Using MACE with MACE-MPA-0, we look for the share of Zr replaced by Ti at which the lattice parameter c of Zr2N2O (I4/mmm) comes to 10.2532 Å, to within 0.0500 Å. Runs are possible only at 0, 25, 50, 75 and 100 %.

A first calculation at 100 % returns 9.9613 Å.

With the first run at a limit of the range and its value too low, the remaining choices all lie on one side. The run at 75 % yields 10.2649 Å.

The target of 10.2532 Å is met within the tolerance, and the search is complete after two runs.